The search concerned 10 crystals that contain indium. An effective hole mass of 0.092 mₑ, with a tolerance of 0.020 mₑ, was to be found, and the candidates were calculated one at a time at the PBE level with PySCF 2.15.1.

For each candidate, the band gap was determined in earlier calculations. These values are listed in the following table.

| candidate | structure | band gap (eV) |
|---|---|---|
| KIn2AgS4 | I-4 | 0.901 |
| Al3In3SbAs3P2 | P31m | 0.600 |
| Al3InN4 | Pm | 2.071 |
| In2TeSe | Pmn2_1 | 0.631 |
| AlIn2AsP2 | P3m1 | 0.427 |
| ScInN2 | Pmmn | 1.662 |
| AlGaInAsP2 | Pmm2 | 1.022 |
| InP | zinc blende | 0.412 |
| Al2GaInN4 | P3m1 | 1.212 |
| AlInB2N4 | P3m1 | 0.675 |

For crystals that contain indium, it was found earlier that the effective hole mass is mostly larger where the band gap is larger. This trend is used in selecting candidates. The first candidate was AlIn2AsP2, for which an effective hole mass of 0.117 mₑ was obtained. The value exceeds the target. Accordingly, InP, whose band gap is smaller at 0.412 eV, was calculated next and yielded 0.088 mₑ. This crystal is therefore the one that was sought, and the search is ended.